**Matching the band gap of ScGa2InO6 (P-3m1) to a target through the biaxial strain in the (0001) plane**

We searched for the biaxial strain in the (0001) plane that brings the band gap of ScGa2InO6 (P-3m1) to 2.05 eV within 0.02 eV, using PBEsol in VASP 6.6.1. The calculations are limited to -2, -1, 0, +1 and +2 %.

The run at 0 % comes first and gives 2.10 eV. This exceeds the target, but a single run cannot show the direction. At +2 %, the second run yields 1.93 eV.

A straight line through the last two runs reaches the target near +0.6 %. The nearest available setting, +1 %, gives 2.02 eV. No available setting reaches 2.05 eV within tolerance. It lies between the results for the neighbours 0 % and +1 %, of which +1 % is closer, with 2.02 eV. A straight line between them gives about +0.6 %.

All runs, in the order made:

| strain (%) | band gap (eV) |
|---|---|
| 0 | 2.10 |
| 2 | 1.93 |
| 1 | 2.02 |